At what biaxial strain in the (100) plane does the volume per atom of SnS2 (I-42d) come to 24.422 Å³ (within 0.070 Å³)? To find out, we ran LDA calculations in GPAW. Only a fixed set of settings is available for runs, namely -4.5, -3, -1.5 and 0 %.

The first result, at -3 %, is 24.246 Å³. Given that stretching a crystal usually gives it more volume, and with the last value too low, the search moves on to 0 %. That run gives 24.955 Å³.

We now know the target is somewhere between -3 % and 0 %. A run at -1.5 % gives 24.612 Å³. No setting hits the target here. -3 % and -1.5 % sit next to each other and their results bracket 24.422 Å³, yet both miss the tolerance. The nearest one is -3 %, at 24.246 Å³, and interpolating linearly between them puts the target at roughly -2.3 %.